## Thickness of a hydrogen-capped film with (10-11) faces required for a target ionisation energy of Si (R-3)

At which thickness of a hydrogen-capped film with (10-11) faces does the ionisation energy of Si (R-3) reach 4.777 eV, within 0.030 eV? Calculations with LDA in CP2K answer this. The structures used here are those relaxed with PBE. Settings other than 5.8, 10.5, 15.1 and 19.8 Å are not available.

The first run, at 10.5 Å, gives 4.420 eV. The result falls short of the target, and one run cannot show the way, so a run at 15.1 Å follows. It yields 4.250 eV. Turning to the other side, a run at 5.8 Å gives 4.785 eV. The result is within the tolerance, so the search stops here, after three runs.